## Matching a wanted longitudinal speed of sound among crystals that contain chromium

There are 13 crystals that contain chromium to choose from. We want one with a longitudinal speed of sound of 6.15 km/s, give or take 0.10 km/s. Each candidate is calculated in turn with SevenNet-l3i5 in SevenNet. Past calculations have worked out the volume per atom for each of these crystals. The table below collects them.

| candidate | structure | volume per atom (Å³) |
|---|---|---|
| Na2CrO2 | Immm | 13.95 |
| CrFeB2 | I4_1md | 8.28 |
| CrW3MoN5 | P3m1 | 10.10 |
| Zr2HfCrN4 | R3m | 11.29 |
| HfCrN2 | P-6 | 11.05 |
| Ba2TiCrO6 | P4/mmm | 13.06 |
| CrMo3C2N2 | P-6m2 | 9.89 |
| Cr2AlAs | P2_1 | 13.71 |
| Cr8BC3 | P422 | 9.12 |
| NbCrWN3 | R32 | 10.01 |
| HfTiCrN3 | P3m1 | 10.02 |
| Ta2Nb2CrN5 | C2/m | 10.47 |
| Cr3NiBi4 | P-3m1 | 22.98 |

Among crystals that contain chromium, a larger volume per atom mostly goes with a lower longitudinal speed of sound, according to earlier results. The search uses this to pick the next candidate.

1. For Na2CrO2, the first candidate, the longitudinal speed of sound is 5.42 km/s.
2. Too low. Zr2HfCrN4 has a smaller volume per atom, namely 11.29 Å³, so it comes next. It gives 5.94 km/s.
3. Fitting a straight line to the last two results gives a volume per atom of about 10.22 Å³. So CrW3MoN5 is next, at 10.10 Å³. Its result is 5.97 km/s.
4. To bring the value up, we need a smaller volume per atom. CrMo3C2N2 has 9.89 Å³ and gives 7.70 km/s.
5. That is too high. So the next crystal should have a larger volume per atom. We pick HfTiCrN3, with 10.02 Å³. It gives 5.65 km/s.
6. The result is below the target. We turn to a crystal with a smaller volume per atom: NbCrWN3, at 10.01 Å³. Its result is 6.08 km/s.

The result is within the tolerance of the target value. This crystal is the answer.